Which of the crystals that contain tantalum meets a target formation energy?

Using the unnamed code at the r2SCAN level, we calculate the formation energy of 9 crystals that contain tantalum one at a time until a value of -2.85 eV/atom, within 0.10 eV/atom, is found.

For each candidate, the mean nearest-neighbour distance is already available from earlier calculations and is reported below.

| candidate | mean nearest-neighbour distance (Å) |
|---|---|
| TaWMoC3 (P3m1) | 2.184 |
| TaVN2 (Imm2) | 2.116 |
| ZrTa3C4 (R-3m) | 2.246 |
| Ta5V3N8 (Amm2) | 2.141 |
| Ta2Pt3Ir3B2 (P4mm) | 2.211 |
| Ta6V7 (R-3m) | 2.625 |
| TaNb3O8 (Cmmm) | 1.996 |
| LaTa2AgO7 (I-4m2) | 2.036 |
| Ta2AlW (P4_2/mmc) | 2.616 |

Earlier results for crystals that contain tantalum indicate that those with a larger mean nearest-neighbour distance mostly also have a higher formation energy, and this trend guides the choice of candidates.

The search starts with Ta2Pt3Ir3B2, yielding -0.30 eV/atom.

With the value too high, a smaller mean nearest-neighbour distance is sought, and LaTa2AgO7 (2.036 Å) is selected. It returns -2.88 eV/atom.

This crystal thus satisfies the target, and the search ends after two runs in total.